Sought: a crystal, out of 13 crystals that contain aluminium, whose effective hole mass is within 0.06 mₑ of 0.35 mₑ. Method: PBE. Program: Quantum ESPRESSO. One candidate per run. The candidates and their band gap, taken from earlier calculations:

| candidate | band gap (eV) |
|---|---|
| YAlInN3 (P3m1) | 1.6 |
| Al6GaAs7 (R3m) | 1.2 |
| YAlN2 (P-6m2) | 0.3 |
| AlGaInN3 (Imm2) | 1.1 |
| Sc5AlN6 (R3) | 0.8 |
| ScAlCu2O4 (P-3m1) | 1.8 |
| La2LuAlO6 (R-3) | 4.4 |
| Sc2Al2InN5 (R-3m) | 0.9 |
| Al2GaInO6 (P-3m1) | 2.5 |
| Al4GaP5 (I-4) | 1.6 |
| Ga3AlN4 (Pm) | 2.2 |
| Lu4AlGa3O12 (R3) | 3.3 |
| Al2AsP (P2_13) | 0.7 |

Earlier results for crystals that contain aluminium show that those with a larger band gap mostly have a larger effective hole mass. This guides the choice of candidates. The search begins with Al2AsP, for which the calculated effective hole mass is 0.21 mₑ. The result is too low. Sc2Al2InN5, with a larger band gap of 0.9 eV, follows and gives 0.62 mₑ. Since the result exceeds the target, the search turns to Sc5AlN6, whose band gap is smaller, at 0.8 eV. Its result is 0.41 mₑ. With a deviation from 0.35 mₑ inside the tolerance, this crystal is the one sought.